For GaCuSe2 (P4/mmm), the share of Se replaced by S is sought at which the volume per atom equals 16.52 Å³ to within 0.10 Å³. The runs were made in GPAW with r2SCAN. Only the settings 0, 25, 50, 75 and 100 % are available for the runs.

A first run was made at 50 %, giving 17.02 Å³. As the value is too high and the direction could not yet be judged, a second run was carried out at 25 %. A value of 17.67 Å³ was obtained.

According to a straight line through the last two points, the target lies at about 69 %. A run at the nearest setting, 75 %, yielded 16.46 Å³. This agrees with the target of 16.52 Å³ within the tolerance. The search is therefore completed, after three runs.

All runs described above are listed below in the order in which they were carried out.

```
share replaced (%)  volume per atom (Å³)
50                                 17.02
25                                 17.67
75                                 16.46
```